Searching among crystals of space group R3m for a crystal with a chosen mean nearest-neighbour distance

Calculations at the WC level in GPAW 26.7.0 are used here to find, one by one, which of 12 crystals of space group R3m has a mean nearest-neighbour distance of 1.6313 Å, within 0.0300 Å. For all candidates the mean atomic mass is known in advance, as the table shows.

| candidate | mean atomic mass (u) |
|---|---|
| NaCSN | 20.3 |
| GaBN2 | 27.1 |
| NaSeCN | 32.0 |
| AgGaS2 | 60.4 |
| RbBrO3 | 42.7 |
| ZnCdO2 | 52.4 |
| BaTiO3 | 46.6 |
| AlGaSbAs | 73.3 |
| InBN2 | 38.4 |
| Be3CdSe3S | 51.1 |
| BaSrTi2O6 | 41.7 |
| MgZnO2 | 30.4 |

Among crystals of space group R3m, a higher mean atomic mass has mostly gone with a larger mean nearest-neighbour distance in earlier results, and the choice here follows this.

1. For the first candidate, RbBrO3, the mean nearest-neighbour distance comes out at 1.9633 Å.
2. Too high. Next is MgZnO2, whose mean atomic mass of 30.4 u is lower, with a result of 1.9693 Å.
3. That is further from the target than before, so the mean atomic mass of MgZnO2 did not predict it well. The search continues. Since the result is too high, NaCSN is chosen next for its lower mean atomic mass of 20.3 u, and it gives 1.6426 Å.

With this result the crystal that was looked for has been found.